### Finding the biaxial strain in the (100) plane that gives HfO2 (C2/m) a chosen band gap

The aim is to find the biaxial strain in the (100) plane at which HfO2 (C2/m) has a band gap of 8.006 eV, within 0.020 eV. Each run is a GLLB-SC calculation in GPAW. Relaxation of the structures was done earlier, using r2SCAN. The search is limited to the settings -1.6, -0.8, 0, +0.8 and +1.6 %, since runs are possible there and nowhere else.

Starting at 0 %, the calculation gives 8.122 eV. The result is too high, but a single run does not show the direction. The next run, at +1.6 %, gives 7.910 eV. A linear estimate from the last two runs points to about +0.88 %. The closest setting on offer is +0.8 %. It gives 8.020 eV. The target is met at +0.8 %, where the value is 8.020 eV. The search needed three runs.